So here's the problem: of 8 crystals of space group R3m, which one has a maximum zone-centre phonon frequency without LO shift of 805.50 cm⁻¹, to within 20.00 cm⁻¹? We'll compute the maximum zone-centre phonon frequency without LO shift one candidate at a time, with MACE-MPA-0 in MACE 0.3.16.

We can start from what earlier calculations tell us, namely the volume per atom of each candidate:

<table>
<tr><th>candidate</th><th>volume per atom (Å³)</th></tr>
<tr><td>ZrAlAg2BO6</td><td>13.2</td></tr>
<tr><td>Ni3Ag3Sn2</td><td>16.1</td></tr>
<tr><td>Ca2ZrHfO6</td><td>14.4</td></tr>
<tr><td>ScCdSbS</td><td>30.9</td></tr>
<tr><td>ZnAlAsSe</td><td>23.5</td></tr>
<tr><td>Al4GaSbAs4</td><td>24.4</td></tr>
<tr><td>Al4Sb3As3P4</td><td>25.9</td></tr>
<tr><td>Cd7Se2S5</td><td>27.4</td></tr>
</table>

We can lean on what is known for crystals of space group R3m. There, those with a larger volume per atom have mostly shown a lower maximum zone-centre phonon frequency without LO shift, and this guides the choice.

So we try Al4GaSbAs4 first, and the maximum zone-centre phonon frequency without LO shift is 338.73 cm⁻¹. We're under the target, so the next candidate should have a smaller volume per atom. Ca2ZrHfO6 has 14.4 Å³, and it comes out at 816.13 cm⁻¹. So this crystal is the match, and the search ends after two runs.